This search uses r2SCAN+D4 in VASP 6.6.1 to find the share of Se replaced by S at which Sb2TeSe2 (R3m) reaches a density of 5.3 g/cm³ within 0.1 g/cm³. The calculations can only be run at the following settings: 0, 25, 50 and 100 %.

Our first calculation is at 0 %. The result is 6.0 g/cm³. With the starting setting at one extreme and its result too high, the remaining options all lay in one direction. Following that direction, 25 % was run next and gave 5.9 g/cm³. We moved in the right direction but stopped short of the target. Going on to 100 % gives 5.4 g/cm³. The value is within the tolerance, which completes the search after three runs.